Screening of crystals of two elements for volume per atom

The search seeks, among 12 crystals of two elements, one with a volume per atom of 28.7 Å³ to within 1.0 Å³, calculating each candidate in turn with PBE in the unnamed plane-wave code. The table lists the known mean atomic mass of every candidate.

```
candidate  structure  mean atomic mass (u)
KHf        CsCl type                108.79
Al2Au         P6/mmm                 83.64
LiBi3         P4/mmm                158.47
AlN        rock salt                 20.49
SiC               Cm                 20.05
WS         NiAs type                107.95
Pb2Cl3          R-3c                104.15
GaAs2         I4_122                 73.19
Cs3Cu         I4/mmm                115.57
In4Ru         P6/mmm                112.07
Ca2O        P4_2/mcm                 32.05
SiO2        fluorite                 20.03
```

For crystals of two elements, earlier results indicate that the volume per atom mostly rises with the mean atomic mass: a higher mean atomic mass usually means a larger volume per atom. This informs the selection. Starting with SiO2, the result is 8.0 Å³. To raise the result, Al2Au, with a higher mean atomic mass of 83.64 u, is calculated next: 18.0 Å³. From the last two results, a linear estimate gives a mean atomic mass of about 151.70 u. The closest candidate left is LiBi3 (158.47 u), which gives 32.2 Å³. Too high, so the search turns to a lower mean atomic mass, choosing Cs3Cu (115.57 u), which gives 65.8 Å³. Cs3Cu moves the result away from the target, so more than mean atomic mass matters. To lower the result, Pb2Cl3, with a lower mean atomic mass of 104.15 u, is calculated next: 28.7 Å³. This meets the target of 28.7 Å³ within the tolerance, so the crystal is the one looked for.